Here I determine the pressure at which TiSiC2 (P3m1) reaches a volume per atom of 11.27 Å³, within 0.03 Å³, by calculation with PBE in Quantum ESPRESSO. The settings available to me are 0, 3, 6, 9 and 12 GPa, and nothing in between.

At 0 GPa I obtain 11.80 Å³.
So far the value is too high. From physics, pressure lowers the volume per atom. I therefore continue with 3 GPa, and the result is 11.62 Å³.
I draw a straight line through the last two results. It meets the target near 8.8 GPa, so I run at 9 GPa, the closest setting, and get 11.28 Å³.
This satisfies the tolerance, so no further run is needed.